Among 11 crystals that contain silicon, we look for a density of 8.2 g/cm³, give or take 0.3 g/cm³. The candidates are calculated one after another using r2SCAN in GPAW. The table below gives the known mean atomic mass of each candidate.

```
candidate    structure  mean atomic mass (u)
Hf2SiC            Imm2                    99
Si2GePbO8         P3m1                    39
Si11GeN16           P1                    22
Cs2SiF6          Fm-3m                    45
Hf2TiNbSi8        Pmm2                    60
Sr3SiO           Pm-3m                    61
TaWSiC             R3m                   101
Ti3NbSi4          Pmmm                    44
HfTiSi4C6         P3m1                    34
Zr2Ru3MoSi3       Amm2                    74
Ru4Si3C             R3                    63
```

For crystals that contain silicon, earlier results suggest a simple guide: a higher mean atomic mass usually comes with a higher density. The first candidate is Hf2SiC, with a density of 11.3 g/cm³. With the result above the target, the next choice is Zr2Ru3MoSi3, which has a lower mean atomic mass of 74 u. Its result is 8.1 g/cm³. This is close enough, so the search ends with this crystal after two runs.